At which biaxial strain in the (100) plane does the band gap of CaMgF4 (P4/mmm) come to 6.20 eV, within 0.01 eV? The question was answered with WC calculations carried out in GPAW. The geometries were taken from an earlier relaxation with PBE. Runs are available at -2, -1, 0, +1 and +2 % and at no other settings, which means the setting in question can only be one of these.

The initial run is made at 0 % and gives 6.09 eV. The result falls short of the target, and a second point is needed to tell which way to move. At -1 %, the value is 6.17 eV. Continuing in the same direction, the next run at -2 % gives 6.21 eV. That is close enough to 6.20 eV to fall within the tolerance, and no further runs were needed. An interpolation between the runs places the exact value of 6.20 eV at roughly -1.75 %.